Target: a density of states near the Fermi level of 0.30 states/eV per atom, within 0.02 states/eV per atom. Candidates: 11 crystals that contain nickel. Method: LDA in Elk 10.4.9, one crystal per run. Structural relaxation was done separately, with r2SCAN, ahead of the calculations reported here. Each candidate's mean atomic mass is known beforehand and appears in the table below.

| candidate | structure | mean atomic mass (u) |
|---|---|---|
| NiMo | Pmma | 77.3 |
| NiSb | P6_3/mmc | 90.2 |
| Al4CoNi2Cu | Pmmm | 43.5 |
| NiSb | NiAs type | 90.2 |
| NiSi2 | fluorite | 38.3 |
| NiSb | rock salt | 90.2 |
| TaNi3 | Pmmn | 89.3 |
| CoNiSi4 | P4/mmm | 38.3 |
| NiSi | P2_13 | 43.4 |
| Al4CoNi2Ir | Pmmm | 59.6 |
| TiAl2Ni | P4/mmm | 40.1 |

Earlier results for crystals that contain nickel show that those with a higher mean atomic mass mostly have a higher density of states near the Fermi level. We use this to guide the choice of the next candidate.

First up is NiSb (rock salt), with a calculated density of states near the Fermi level of 0.64 states/eV per atom.

That is above the target, so the next candidate should have a lower mean atomic mass: Al4CoNi2Cu, whose mean atomic mass is 43.5 u. It gives 0.47 states/eV per atom.

To bring the value down toward the target, we try a lower mean atomic mass. NiSi2, at 38.3 u, gives 0.30 states/eV per atom.

That result is within the tolerance, so this crystal is the one sought.